# Control of the lattice parameter c of ZnS (P6_3mc) by share of Zn replaced by Cd

We sought the share of Zn replaced by Cd at which the lattice parameter c of ZnS (P6_3mc) reaches 13.651 Å, within 0.050 Å, using MACE-MPA-0 calculations in MACE. Only the settings 0, 37.5, 62.5, 87.5 and 100 % can be computed.

The starting point was 62.5 %, which gave 13.339 Å.

The value was too low, but one run cannot show the direction. We therefore ran a second calculation at 0 % and obtained 12.601 Å.

Drawing a straight line through the last two results gives about 89 % for the target. The closest setting available, 87.5 %, gave 13.625 Å.

This meets the tolerance. In total, the search required three runs.